**Finding the thickness of a film with (110) faces at which Li2S (antifluorite) reaches the wanted ionisation energy**

The task was to find, by calculation with rSCAN in GPAW, the thickness of a film with (110) faces at which Li2S (antifluorite) has an ionisation energy of 5.68 eV within 0.01 eV. Keep in mind that we can run it at 4, 6, 8.1 and 10.1 Å, and at no other setting.

Starting at 6 Å, the result was 5.60 eV. That is too low, and from one run alone it isn't clear which way to go, so the second run was at 4 Å. It gave 5.50 eV. The result moved away from the target, so I went to the other side, to 8.1 Å, which gave 5.68 eV. That meets the target within the tolerance, so there was no need to go further. In all, the search used three runs.

The table below lists every run from the steps above, in the order they were done.

```
thickness (Å)	ionisation energy (eV)
6	5.60
4	5.50
8.1	5.68
```